Here we're looking for the biaxial strain in the (001) plane that gives SnO2 (rutile) a minimum direct gap of 0.575 eV, within 0.008 eV. The calculations are done with PBE in VASP 6.6.1. The runs are limited to 0, +0.75, +1.5 and +2.25 %, with nothing in between.

First try: 0 %, which gives 0.635 eV. Too high on the first try, and that was at the end of the range, so there is nothing further in that direction. We go to +1.5 %, which comes out at 0.526 eV.

A linear estimate based on the last two runs says about +0.83 %. The nearest setting we have is +0.75 %, giving 0.578 eV. +0.75 % works, giving 0.578 eV. We needed three runs to get there.